At what biaxial strain in the (100) plane does HfWMo2N4 (P2/m) reach a volume per atom of 10.65 Å³, to within 0.01 Å³? Calculations with PBE in VASP 6.6.1 can settle this. The choice is limited to 0, +0.5, +1 and +1.5 %, so any answer has to be one of those.

At +0.5 % the result is 10.61 Å³. The value so far is too low. Since stretching a crystal usually gives it more volume, the next setting to try is +1 %, and that gives 10.68 Å³. Neither +0.5 % nor +1 % is within the tolerance, although the target of 10.65 Å³ sits between their results and no setting lies between them. The closest result belongs to +1 %: 10.68 Å³. A linear estimate places the target at about +0.79 %.